A target mean nearest-neighbour distance among crystals of space group P3m1

Calculations with r2SCAN in VASP are run on one candidate at a time to find which of 15 crystals of space group P3m1 has a mean nearest-neighbour distance of 2.6968 Å, within 0.0300 Å.

The table gives the known mean atomic mass for every candidate.

```
candidate  mean atomic mass (u)
ZrHfTiSe6                    88
Ge5Pb3                      123
SiSn5                       104
CaGaGeH                      46
ZrHfTiN3                     60
HgPb3S4                     119
Mg3Se2S                      44
ScGaN2                       36
ZrHf3Re8                    176
AlB2As2P                     38
YAlO3                        33
GeSnPb2                     151
TiMoSeS                      64
Si2GeSnO8                    31
Si7Sn                        39
```

In crystals of space group P3m1, as earlier results show, a larger mean nearest-neighbour distance mostly accompanies a higher mean atomic mass. The search uses this as a guide.

The first candidate is AlB2As2P, with a mean nearest-neighbour distance of 2.0823 Å.

The result falls short, so a higher mean atomic mass is tried: HgPb3S4, at 119 u, gives 2.7010 Å.

The result is close enough to the target, and the search among crystals stops here.